The biaxial strain in the (0001) plane at which AlGa2Sb2As (P3m1) reaches the wanted volume per atom

The aim was a volume per atom of 26.489 Å³ for AlGa2Sb2As (P3m1), within 0.030 Å³, by adjusting the biaxial strain in the (0001) plane. All runs were LDA calculations in CP2K. We can run at 0, +0.5, +1 and +1.5 %, but not at anything in between or beyond those.

At +1.5 %, the starting point, the result was 26.704 Å³.
Because stretching a crystal usually gives it more volume, a value that is too high tells you which side of the range to search. I therefore went to +0.5 % and got 26.313 Å³.
Drawing a straight line through the last two results gives about +0.95 % for the target. The closest setting I could use was +1 %, and there the result was 26.510 Å³.
That falls within the tolerance, so no further runs were needed.